Which biaxial strain in the (0001) plane gives Si3Ge2 (R3m) the volume per atom I want

At which biaxial strain in the (0001) plane does the volume per atom of Si3Ge2 (R3m) reach 21.9 Å³, within 0.1 Å³? I answered this with MACE-MPA-0 calculations in MACE 0.3.16. I have -2.4, -1.2, 0, +1.2 and +2.4 % to choose from when setting up runs, and nothing in between.

I started at 0 %, which gives 21.5 Å³. The result so far is too low. Since stretching a crystal usually gives it more volume, I moved to +1.2 %, which gives 21.9 Å³. This meets the target of 21.9 Å³ within the tolerance, and I stopped after two runs.